This part of the data set records a search for the thickness of a film with (110) faces that brings the band gap of CdO (zinc blende) to 0.340 eV, to within 0.030 eV, using calculations with LDA in GPAW 26.7.0. The settings available for runs are 3.5, 7.1, 10.6 and 14.2 Å, and each run uses exactly one of them.

Starting at 3.5 Å, the value obtained is 0.907 eV. The search began at one end of the settings, where the result turned out too high. Only one direction was left open after that, and the following run, at 7.1 Å, gave 0.543 eV. Moving in the same direction as before, since the previous step fell short, the next run at 10.6 Å yields 0.361 eV. The value of 0.361 eV obtained at 10.6 Å meets the target, so the search stops here after three runs.